# Selecting from crystals of three elements by bulk modulus

Among 10 crystals of three elements, a crystal with a bulk modulus of 156.3 GPa, within 4.0 GPa, is sought. Candidates are calculated one after another with PBEsol, using the unnamed plane-wave code.

Earlier calculations provide the volume per atom for every candidate. These values are given in the following table.

```
candidate     structure  volume per atom (Å³)
Ti2GaMo          P4/mmm                 15.34
Cd4S3O            Pm-3m                 18.09
Mo3SiC2        P6_3/mmc                 11.77
Co2IrSn3           Cmmm                 17.51
Li2PtO2            Immm                 10.38
TiNiGe     half-Heusler                 14.57
VSiO2              R-3m                  9.51
NiPdSi             Amm2                 12.52
Zr2NbSi2         P4/mbm                 17.33
NbAl5Co4         P4/mmm                 12.25
```

The choice of the next candidate is guided by earlier results for crystals of three elements, in which a larger volume per atom is mostly accompanied by a lower bulk modulus.

Beginning with Mo3SiC2, the calculation yields a bulk modulus of 266.9 GPa. Since the value exceeds the target, the next candidate should have a larger volume per atom. The calculation for Cd4S3O, whose volume per atom is 18.09 Å³, gives 91.6 GPa. From the last two results, a straight line gives a volume per atom of about 15.76 Å³ as the estimate for the target. The candidate closest to it among those remaining is Ti2GaMo (15.34 Å³), for which the calculation gives 154.3 GPa. This satisfies the tolerance, so the crystal is the one sought. The search required three runs in total.